Search over strain along [0001] under uniaxial stress for a target volume per atom in GaN (wurtzite)

Which strain along [0001] under uniaxial stress gives GaN (wurtzite) a volume per atom of 11.317 Å³, within 0.008 Å³? Runs with Stillinger-Weber in LAMMPS 22 Jul 2025 are used to find it. Runs are available only at -3, -2, -1 and 0 %.

The first run, at 0 %, gives 11.483 Å³.

The last result was too high. The next setting was chosen on the side indicated by a known effect. That effect is that stretching a crystal usually gives it more volume. With -2 %, the value is 11.369 Å³.

A straight line through the last two runs reaches the target at about -2.9 %. The nearest available setting is -3 %. It gives 11.313 Å³.

This value lies close enough to the target of 11.317 Å³. The search is complete.